The aim is to identify one of 10 crystals that contain tin with a band gap of 1.063 eV, accurate to 0.030 eV, and SCAN calculations in GPAW 26.7.0 are carried out candidate by candidate. All crystals were first relaxed at the HSE06 level, and these structures were then used throughout. For all candidates the mean atomic mass is available in advance, as the following table shows.

| candidate | structure | mean atomic mass (u) |
|---|---|---|
| Sn4Se5S3 | Cm | 80 |
| Li2SnTe3 | Imm2 | 86 |
| Na4TiZn2SnSe6S2 | Cm | 58 |
| SnS2 | Fd-3m | 61 |
| Na2ZnSnSe3S | Cm | 62 |
| SnSe2 | Fd-3m | 92 |
| ZnIn2SnP4 | Amm2 | 67 |
| Li2SnTe3 | Cm | 86 |
| Sn2SeS3 | R-3m | 69 |
| ZnIn2SnP4 | I-42m | 67 |

Earlier results for crystals that contain tin show that those with a higher mean atomic mass mostly have a smaller band gap, and this trend guided the choice of candidates.

The search starts with Sn4Se5S3, for which the calculation gives 0.714 eV. Because the last value is too low, Sn2SeS3 is chosen next for its lower mean atomic mass of 69 u, yielding 1.082 eV. As this result meets the target within the tolerance, this crystal is the one being looked for, and the search was complete after two runs.